Among 10 crystals that contain gallium, one with a formation energy of −0.37 eV/atom to within 0.03 eV/atom is sought. Each candidate in turn is calculated with PBEsol in VASP 6.6.1. Below, each candidate is listed with its mean atomic mass, which is already known.

| candidate | structure | mean atomic mass (u) |
|---|---|---|
| LiGaS2 | Pca2_1 | 35.2 |
| GaInAsP | Ima2 | 72.6 |
| Cr3GaO | Pm-3m | 48.3 |
| ZnAlGa3CdO8 | R3m | 38.7 |
| Ga3Cd5 | R-3m | 96.4 |
| Al2Ga4SbP5 | Pm | 50.8 |
| AlGaHgTe4 | I-4 | 115.4 |
| Ga2In6As7N | Pm | 85.4 |
| Al2GaIn2SbAs4 | Cm | 77.5 |
| AlGa3As2N2 | Pm | 51.8 |

The choice of candidates rests on earlier results for crystals that contain gallium: in these, a higher mean atomic mass usually comes with a higher formation energy.

1. First, Ga3Cd5 is calculated. Its formation energy comes out as 0.05 eV/atom.
2. The value exceeds the target, so the search moves to a lower mean atomic mass, taking Al2GaIn2SbAs4 (77.5 u). Its result is −0.24 eV/atom.
3. A straight line through the last two results puts the target at a mean atomic mass of about 69.0 u. Among the crystals left, GaInAsP comes nearest, with 72.6 u, and it gives −0.24 eV/atom.
4. Too high a result calls for a lower mean atomic mass. The choice falls on AlGa3As2N2, whose mean atomic mass is 51.8 u, and it gives −0.37 eV/atom.

With this result the search is complete after four runs, and this crystal is the one sought.